Aim: find the pressure at which Rb2KNb3O9 (P3m1) has a lattice parameter a of 5.6729 Å, within 0.0070 Å. Method: PBEsol, run in VASP. No setting other than 0, 3, 6 and 12 GPa can be run.

The search begins at 0 GPa, which gives 5.7109 Å. The value so far is too high. Since pressure usually shortens the lattice parameters, the next setting is 6 GPa, on the side this points to. It gives 5.6326 Å. A straight line through the two latest points meets the target at roughly 2.9 GPa. Next is 3 GPa, the nearest available, giving 5.6681 Å. This is close enough, and the search ends.